This search targets an in-plane stress of -3.962 GPa (within 0.800 GPa) for GeO2 (rutile) by varying the biaxial strain in the (001) plane. All runs use LDA in CP2K. I could only run calculations at -2, -1, +1 and +2 %, so the answer is restricted to these settings.

A first calculation at +1 % results in 3.659 GPa. At this point my result was too high. It is known that more stretching needs more tensile stress, so the next setting I chose was -2 %, and it yielded -8.658 GPa. Drawing a straight line through the two most recent results, I place the target at about -0.9 %. The calculation at -1 %, the closest setting available, yields -4.112 GPa. This is close enough to -3.962 GPa to meet the tolerance, and I stopped there.